For Ga2Ge2Te5 (P-3m1) we are looking for the biaxial strain in the (0001) plane that gives an in-plane stress of 0.673 GPa, with a tolerance of 0.100 GPa. The calculations use rev-vdW-DF2 in VASP 6.6.1. The settings we can run are -2, -1, +1 and +2 %, and those are the only ones available to us.

First we try -1 %. The result is -0.809 GPa.

The value so far is too low. We know that more stretching needs more tensile stress, so the next setting should be on the side this points to. That is +1 %, and it gives 0.689 GPa.

That meets the target: at +1 % the value is 0.689 GPa, close enough to 0.673 GPa. It took two runs in total.

Interpolating between the runs, the value of exactly 0.673 GPa would sit at about +0.98 %.